Finding the pressure at which CoNi3Si8 (Pmmm) reaches a given density

In this exercise, the pressure is varied until the density of CoNi3Si8 (Pmmm) equals 5.240 g/cm³ within 0.020 g/cm³. The values are calculated with PBEsol using VASP 6.6.1. Only the settings 0, 5, 10 and 15 GPa may be used for runs. Intermediate values are not accessible.

A first calculation at 0 GPa gives a value of 4.969 g/cm³.

We know from physics that pressure raises the density. With the present value too low, the appropriate next setting is 10 GPa, and the calculation there gives 5.242 g/cm³. This value is close enough to 5.240 g/cm³, and the search is complete after two runs.